### Adjusting pressure to reach a target Fermi velocity in Mo (bcc)

Calculations at the LDA (VWN) level in FLEUR are used here to find at which pressure the Fermi velocity of Mo (bcc) equals 8.34 ×10⁵ m/s, within 0.03 ×10⁵ m/s. As input, the calculations used structures previously relaxed with PBE. For now, the runs are limited to the settings 0, 5, 10 and 20 GPa.

Starting at 0 GPa, the calculation gives 7.83 ×10⁵ m/s. Too low at the extreme setting means the remaining settings are all on one side. The next run uses 10 GPa and returns 8.11 ×10⁵ m/s. Next, 20 GPa is chosen as the setting nearest to 18.2 GPa, where a straight line through the last two runs meets the target. It gives 8.35 ×10⁵ m/s. Here the result falls within the tolerance around the target 8.34 ×10⁵ m/s, and the search ends.

Listed here, in the order they were made, are all the runs covered in this report.

```
pressure (GPa)  mean Fermi velocity (×10⁵ m/s)
0                                         7.83
10                                        8.11
20                                        8.35
```